For YB2 (P6/mmm), the share of Y replaced by Hf was sought at which the density equalled 4.975 g/cm³ to within 0.300 g/cm³. The runs used PET-OMAD-S in UPET 0.3.1. The workflow allowed runs at 0, 33.3, 66.7 and 100 % and at no other settings.

A first calculation was made at 66.7 %. The result was 9.082 g/cm³. The value was above the target. Since one run gave no direction, a second run followed at 0 %, giving 5.172 g/cm³. This value was accepted as within the tolerance, which ended the search.